The question was which of 11 films with (11-20) faces would give an electron affinity of 3.46 eV, with a tolerance of 0.10 eV. Candidates were calculated one after the other with HSE06@PBE in GPAW 26.7.0. The calculations started from crystal structures that had been relaxed with PBE.

For each candidate, the band gap was available from previous calculations. These values are listed here.

| candidate | crystal structure | film | band gap (eV) |
|---|---|---|---|
| BaHgO2(11-20) | R-3m | 4.2 Å | 4.17 |
| CdHgS2(11-20) | – | 8 Å, S at the surface | 1.92 |
| LaBiS3(11-20) | P3m1 | 4.6 Å | 2.31 |
| MgHgS2(11-20) | R3m | 6.2 Å | 2.67 |
| CaBe2CS(11-20) | P3m1 | 6.9 Å | 2.68 |
| Cd2SeS(11-20) | – | 8 Å, Se at the surface | 2.58 |
| YInN2(11-20) | R-3m | 6.9 Å | 1.11 |
| Mg2Zn8Te5S5(11-20) | – | 8 Å, Te at the surface | 3.12 |
| GaInP2(11-20) | P3m1 | 4.0 Å | 2.63 |
| Cs3HBr2(11-20) | P-6m2 | 9.8 Å | 3.42 |
| LaLuO3(11-20) | P3m1 | 3.8 Å | 4.44 |

Among films with (11-20) faces, earlier results indicated that the electron affinity was mostly smaller where the band gap was larger. The search was guided by this.

The calculation for the first candidate, Cd2SeS(11-20), gave 4.03 eV.

Since the value was too high, the next candidate had a larger band gap. This was Mg2Zn8Te5S5(11-20), with a band gap of 3.12 eV, and it gave 3.05 eV.

Drawing a straight line through the last two results gave a band gap of about 2.89 eV for the target. We chose CaBe2CS(11-20), whose band gap of 2.68 eV was nearest among those left, and obtained 1.31 eV.

With CaBe2CS(11-20), the result moved away from the target although the rule of thumb suggested otherwise, so the band gap was not the only factor at work. The search continued. With the result too low, we chose GaInP2(11-20), whose band gap of 2.63 eV was smaller. Its calculation gave 3.51 eV.

That result matched 3.46 eV within the tolerance, so the search stopped after four runs.